At which pressure does HfPbSO2 (P4/mmm) have a volume per atom of 16.20 Å³? Tolerance 0.06 Å³. Runs use LDA in ABINIT 10.8.3. The available settings are 0, 3, 6, 9 and 12 GPa. Nothing in between can be run.

At 0 GPa the value is 16.54 Å³.
So far the value is too high. We know that pressure lowers the volume per atom. That points to 3 GPa, which gives 16.19 Å³.
Close enough to 16.20 Å³. Search done after two runs.
For exactly 16.20 Å³, interpolation gives about 2.91 GPa.